At which biaxial strain in the (0001) plane does the volume per atom of ScGaN2 (R-3m) reach 10.75 Å³, within 0.01 Å³? Calculations with PBE in CP2K answer this. We are restricted to runs at -0.5, 0, +0.5 and +1 %.

At +1 %, the first calculation gives 10.83 Å³. The value so far is too high. Since stretching a crystal usually gives it more volume, the next setting to try is 0 %, which gives 10.67 Å³. From a straight line through the two latest points, the target should be near +0.50 %. At +0.5 %, the nearest possible setting, we get 10.75 Å³. Since this value lies within the tolerance, no further run is needed.

The runs described so far are summarised in the following table, in the order they were made.

| strain (%) | volume per atom (Å³) |
|---|---|
| 1 | 10.83 |
| 0 | 10.67 |
| 0.5 | 10.75 |